**Search over pressure for a given Fermi velocity of NiPtSi (half-Heusler)**

This section determines, by LDA calculations in SIESTA, the pressure that brings the Fermi velocity of NiPtSi (half-Heusler) to 6.87 ×10⁵ m/s with a tolerance of 0.02 ×10⁵ m/s. Runs may be carried out at 0, 2.5, 5 and 10 GPa, and at no other settings.

A first calculation at 5 GPa returns 7.04 ×10⁵ m/s. The value is too high. With only one point there is no indication of direction, so a second run follows at 0 GPa, giving 6.87 ×10⁵ m/s. This is within tolerance of the target, so the search ends here.